### On the biaxial strain in the (001) plane required for a given volume per atom of MgCuSb (half-Heusler)

This section seeks the biaxial strain in the (001) plane that brings the volume per atom of MgCuSb (half-Heusler) to 20.489 Å³ within 0.030 Å³, using a series of PBE calculations in GPAW. The set of settings at which calculations were possible is limited to -1.5, -0.75, 0, +0.75 and +1.5 %.

The search begins at 0 %, where the value obtained is 20.309 Å³. At this stage the result is too low. It is known that stretching a crystal usually gives it more volume, and the search therefore moves to +0.75 %. This setting gives 20.473 Å³. Since this agrees with the target of 20.489 Å³ to within the tolerance, the search concludes after two runs.